Target: a maximum atomic spin moment of 2.769 μB for Mn2CoIrGe2 (P-6m2), within 0.010 μB. Setting varied: biaxial strain in the (0001) plane. Method: PBEsol in the unnamed code. Only the settings -2, -1, 0, +1 and +2 % can be used here, so any value in between has to be judged from these runs.

Run 1 is at -1 % and yields 2.595 μB. Too low. One run is not enough to know which way to go, so the next run is at 0 %. It gives 2.637 μB. The last two runs suggest, by a straight line, a setting of about +3.1 %. At +2 %, the closest available, the result is 2.774 μB. That result is close enough to the target, and the search ends.